The elastic constant C12 of crystals of space group P-3m1 and the search for a target value

Here, 12 crystals of space group P-3m1 are candidates. One of them should have an elastic constant C12 of 69 GPa, within 10 GPa. The candidates are calculated one by one with MACE-MPA-0, using MACE. The mean nearest-neighbour distance of each candidate is known from earlier calculations. The values are listed below.

```
candidate    mean nearest-neighbour distance (Å)
TaMo3N4                                     2.17
Sc2GaInO6                                   2.08
ScIn2BiO6                                   2.17
Ba2Li2Mg2O5                                 2.28
VCrMo2N4                                    2.10
LuScIn2O6                                   2.14
YbLuAl2O6                                   1.94
Gd2SeO2                                     2.46
CsAu3Se2                                    2.72
VMnAs2                                      2.50
Nb3CS2                                      2.40
Co5Cu                                       2.47
```

It has been found for crystals of space group P-3m1 that, where the mean nearest-neighbour distance is larger, the elastic constant C12 is mostly lower. This guides the search. A first calculation is made for VMnAs2. It gives 13 GPa. Too low a value is found. Next comes Nb3CS2, whose mean nearest-neighbour distance is smaller, at 2.40 Å. The result is 103 GPa. From a straight line through the last two results, about 2.44 Å is expected for the mean nearest-neighbour distance. Gd2SeO2 is nearest among those left, with 2.46 Å. It gives 76 GPa. This is the crystal that was looked for, and the search ends.